We search 10 crystals of three elements for a minimum direct gap of 1.4 eV, within 0.1 eV. Each candidate needs its own calculation. These use rev-vdW-DF2 in CP2K 2026.2.

Earlier calculations give the mean nearest-neighbour distance of every candidate. These values are listed below.

| candidate | mean nearest-neighbour distance (Å) |
|---|---|
| Na6BrCl5 (Cmmm) | 2.808 |
| Pb2SeS (P4/nmm) | 3.030 |
| HfTiO4 (P-42_1m) | 1.978 |
| K4HgP2 (R-3m) | 2.918 |
| LiGaO2 (I4_1/amd) | 1.991 |
| Cd2Bi2Se5 (P-3m1) | 2.878 |
| ZrHf2Se6 (P-3m1) | 2.691 |
| Mo2SeS3 (P2_1/m) | 2.444 |
| CdPSe3 (R-3) | 2.356 |
| Pb2TeSe (P-4m2) | 3.048 |

We know something about crystals of three elements from earlier results. When their mean nearest-neighbour distance rises, their minimum direct gap mostly falls. So a candidate with a larger mean nearest-neighbour distance likely has a smaller minimum direct gap. The first candidate is ZrHf2Se6. Its minimum direct gap comes out as 1.1 eV. The result is below the target. The next candidate should have a smaller mean nearest-neighbour distance. We take Mo2SeS3, whose mean nearest-neighbour distance is 2.444 Å. It gives 1.4 eV. This crystal meets the tolerance. The search ends after two runs.